Question: at which strain along [010] under uniaxial stress does the density of TiSi2 (Fddd) reach 4.063 g/cm³, within 0.008 g/cm³? We answer this with PBE calculations in VASP 6.6.1. Runs are only possible at -2.4, -1.2, 0, +1.2 and +2.4 %.

The search begins at +2.4 %, with a result of 3.983 g/cm³. So far the result is too low. From physics, stretching a crystal usually lowers its density. The next setting is chosen on the side this points to. 0 % gives 4.066 g/cm³. The result falls within the tolerance. The search is done, with two runs in total. If exactly 4.063 g/cm³ is needed, interpolation points to about +0.09 %.